BaTe (rock salt): volume per atom against pressure

We search for the pressure that brings the volume per atom of BaTe (rock salt) to 41.5 Å³. The tolerance is 0.2 Å³. All runs use SCAN in VASP. The runs are limited to 0, 1, 2 and 3 GPa.

We start at 0 GPa. The result is 43.8 Å³. The value so far is too high. We know that pressure lowers the volume per atom. This points to 2 GPa as the next setting. It gives 41.5 Å³. With 41.5 Å³ at 2 GPa, the target is met after two runs.